### Which of the lanthanum-doped crystals has the wanted change in volume per atom

Among 13 lanthanum-doped crystals, which one reaches a change in volume per atom of -1.96 %, to within 0.30 %? Candidates are calculated one by one with r2SCAN in the unnamed plane-wave code.

Earlier calculations provide the distance to the site's neighbours for all candidates, listed here.

```
candidate,crystal structure,defect,mean distance to neighbours (Å)
SrC2,I4/mmm,"La-doped, cell of 24 atoms",2.853
ThTiB4,Cmmm,"La-doped, cell of 24 atoms",2.937
Pa3Sb4,I-43d,"La-doped, cell of 28 atoms",3.254
Sc2O3,C2/m,"La-doped, cell of 30 atoms",2.383
CaSi2,R-3m,"La-doped, cell of 24 atoms",3.111
ThIr2,cubic Laves,"La-doped, cell of 24 atoms",3.224
Ba3P,P6_3/mcm,"La-doped, cell of 24 atoms",2.786
YB2C2,P4/mbm,"La-doped, cell of 40 atoms",2.779
Y5Si3,P6_3/mcm,"La-doped, cell of 32 atoms",3.166
BaZrO3,I4/mcm,"La-doped, cell of 30 atoms",2.337
SrTiO3,I4/mcm,"La-doped, cell of 40 atoms",2.724
VO2,P4_2/mnm,"La-doped, cell of 24 atoms",2.341
BaGa6Ir,P4/mmm,"La-doped, cell of 32 atoms",3.410
```

For lanthanum-doped crystals, earlier results suggest that a larger distance to the site's neighbours mostly goes with a smaller change in volume per atom, and the choice of candidates follows this.

1. First candidate: La-doped Sc2O3, with a change in volume per atom of 4.42 %.
2. Since the value is too high, a larger distance to the site's neighbours is needed. La-doped SrC2 has 2.853 Å and gives -2.14 %.

With this, the crystal that meets the target of -1.96 % is found, and the search ends.